This memo describes a search for the share of Br replaced by I at which LiBr (rock salt) has a transverse speed of sound of 2.12 km/s, within 0.02 km/s. Each run is a calculation with PET-OMAD-S in UPET. The available settings are limited to 0, 25, 75 and 100 %, and no runs are possible between or beyond them.

A first run at 100 % gives 1.86 km/s. The starting setting sat at the edge of what is available, and the value it produced is too low. That leaves only settings on one side. Running 75 % next gives 1.93 km/s. A linear estimate from the last two runs puts the target at about 7 %. We run the nearest available setting, 0 %, and get 2.29 km/s. The straight line through the last two points crosses the target at about 35 %. Running at 25 %, the closest available setting, gives 2.13 km/s. This is within the tolerance, so the search ends here after four runs.

The following table gives each run in turn, in the same order as the calculations were done.

| share replaced (%) | transverse speed of sound (km/s) |
|---|---|
| 100 | 1.86 |
| 75 | 1.93 |
| 0 | 2.29 |
| 25 | 2.13 |